Finding a crystal with a target elastic constant C11 among crystals of space group P3m1

To find an elastic constant C11 of 149 GPa, within 10 GPa, among 16 crystals of space group P3m1, I ran PBEsol calculations in Quantum ESPRESSO for one candidate after another.

For each candidate, the mean nearest-neighbour distance from earlier calculations is as follows.

```
candidate,mean nearest-neighbour distance (Å)
Si3Ge,2.37
Zn2BeSeS2,2.23
CdZnS2,2.37
Sc2AlInN4,2.02
ZnCdSe2,2.49
MgCdS2,2.47
Hg6Te3Se2S,2.68
ZnCdTe2,2.68
Hg3TeS2,2.58
B2PN,1.69
HgCdTe2,2.82
Al4PN3,1.95
MgCdTe2,2.80
Sc2AlGaN4,1.97
SrMg2AsP,2.73
NbMoN,2.11
```

The choice of the next candidate is guided by earlier results for crystals of space group P3m1, in which a larger mean nearest-neighbour distance mostly coincided with a lower elastic constant C11. For the first candidate, ZnCdSe2, the elastic constant C11 comes out as 79 GPa. Too low, so Zn2BeSeS2 was next, as its mean nearest-neighbour distance of 2.23 Å is smaller. The result was 129 GPa. Draw a straight line through the last two points. It reaches the target at a mean nearest-neighbour distance of roughly 2.13 Å. NbMoN, at 2.11 Å, is the closest match left. It gives 379 GPa. I have to report that the search did not turn up the crystal. From the data collected so far, and following the selection rule, its mean nearest-neighbour distance ought to lie between 2.11 Å and 2.23 Å. No candidate that has not yet been tried sits in that window. For reference, the closest result was 129 GPa for Zn2BeSeS2.